The share of Se replaced by S is varied until the calculated maximum zone-centre vibration frequency of ZnSe (zinc blende) comes within 5.00 cm⁻¹ of 322.98 cm⁻¹. All runs use PBEsol in VASP. Runs are restricted to the settings 0, 25, 50, 75 and 100 %.

A first calculation at 25 % gives a value of 286.81 cm⁻¹. Since the value is too low and its dependence on the setting is not yet known, a further run is made at 50 %. It gives 301.46 cm⁻¹. Drawing a straight line through the two latest results gives about 87 % for the target. The run is made at 75 %, the nearest available setting, and yields 310.13 cm⁻¹. The last step went the right way but not far enough, so the next run is made further on, at 100 %. It gives 323.23 cm⁻¹. This satisfies the tolerance. In total the search comprised four runs.